Finding the share of F replaced by Cl that gives LiF (rock salt) a chosen volume per atom

We want to know the share of F replaced by Cl at which LiF (rock salt) has a volume per atom of 8.5 Å³, to within 0.4 Å³. The runs below were done with PBE in VASP 6.6.1. Calculations are available only at the following settings: 0, 25, 50, 75 and 100 %.

We start at 75 %, which gives 15.2 Å³. This value is too high. With only one run we cannot tell in which direction to move, so we try 25 % next and get 10.9 Å³. The value moved toward the target, though not far enough. A run further on, at 0 %, gives 8.4 Å³. This meets the target within the tolerance. In total the search took three runs. Between the runs, the value should pass exactly 8.5 Å³ at about 1.0 %, judging by interpolation.